At which biaxial strain in the (110) plane does the volume per atom of YSc4N5 (I4/m) reach 11.79 Å³, within 0.04 Å³? We answer this with PET-MAD-S 1.6 calculations in UPET. The calculations can be set up for the following settings and no others: -2, -1, 0, +1 and +2 %.

A first run at +1 % returns 12.17 Å³. The value so far is too high. Since stretching a crystal usually gives it more volume, the next run uses 0 %. It gives 11.99 Å³. The last two runs define a line that meets the target near −1.1 %. Running at −1 %, the nearest setting, gives 11.80 Å³. The result lies within the tolerance, and the target of 11.79 Å³ is met after three runs.